The biaxial strain in the (100) plane at which the volume per atom of Sr2CaTi2O7 (I4mm) reaches 12.88 Å³, within 0.02 Å³, is determined from PET-MAD-S 1.6 calculations performed with UPET. The search was confined to the discrete settings 0, +0.75, +1.5 and +2.25 %.

The first run, at 0 %, gives 12.59 Å³.
The current value was too low. Given that stretching a crystal usually gives it more volume, a run at +1.5 % was carried out, and 12.87 Å³ was found.
The target of 12.88 Å³ is thus met within the tolerance, and no further runs were required.